The question was which of 11 crystals that contain silicon comes to a minimum direct gap of 1.56 eV, within 0.10 eV. I calculated the minimum direct gap one candidate at a time with HSE03 in the unnamed plane-wave code. I should add that the structures used here had already been relaxed with PBEsol.

For every candidate the mean atomic mass was already available, as the table below shows.

```
candidate          mean atomic mass (u)
Ga2SiGeO7 (Cm)                     32.0
HfSiC2 (P6_3mc)                    57.6
Mg2TiSiO6 (R3)                     22.1
Sc2SiGeO7 (Cm)                     27.5
Si3Ge3N8 (C2)                      29.6
LaTaSi2O8 (I-4m2)                  42.0
HfSiGe2O8 (Cmm2)                   40.0
In2SiGeO7 (Cm)                     40.2
MgSiN2 (Pna2_1)                    20.1
ZnSiN2 (Pna2_1)                    30.4
SiGe2PbO8 (Cmm2)                   42.4
```

Earlier results for crystals that contain silicon show that those with a higher mean atomic mass mostly have a smaller minimum direct gap, and I used this to guide the choice.

1. My first choice was LaTaSi2O8, and its minimum direct gap turned out to be 4.56 eV.
2. That is too high, so next I took a crystal with a higher mean atomic mass: HfSiC2, whose mean atomic mass is 57.6 u. It gave 1.58 eV.

That matches 1.56 eV, so this crystal is the one the search was after.